For NbN (WC type), the shear strain between [1-100] and [11-20] is sought at which the maximum zone-centre phonon frequency without LO shift equals 539.41 cm⁻¹ to within 0.40 cm⁻¹. The maximum zone-centre phonon frequency without LO shift is calculated with PET-OMat-S using UPET. Only the settings 0, +1.2, +2.4 and +3.6 % were available for the calculations.

A first calculation was made at 0 %. It gave 530.65 cm⁻¹. Since the first run already sat at the end of the range and fell short of the target, the only settings left to test are on the opposite side. Setting +2.4 % was taken next and gave 531.19 cm⁻¹.

The result moved towards the target without reaching it. A run further on, at +3.6 %, gave 539.64 cm⁻¹. The result agrees with the target of 539.41 cm⁻¹ within the tolerance, so no further runs are needed. The search took three runs. Interpolating between the runs, exactly 539.41 cm⁻¹ would be reached at about +3.57 %.